### Biaxial strain in the (001) plane required for a given Fermi velocity of LiGa2Pd (Heusler)

Calculations with PBEsol, carried out in GPAW 26.7.0, are used to find the biaxial strain in the (001) plane that brings the Fermi velocity of LiGa2Pd (Heusler) to 10.18 ×10⁵ m/s, within 0.02 ×10⁵ m/s. Of all possible settings, only 0, +0.8, +1.6 and +2.4 % are covered by calculations.

The search begins at 0 %, with a result of 10.66 ×10⁵ m/s. Too high a value at the very first setting, which lies at one end of the range, leaves settings on one side only. Of these, +1.6 % is tried next and gives 10.33 ×10⁵ m/s.

A straight line through the last two runs reaches the target at about +2.33 %. The nearest available setting is +2.4 %, which gives 10.17 ×10⁵ m/s. Here the result is close enough to 10.18 ×10⁵ m/s to fall within the tolerance, which ends the search.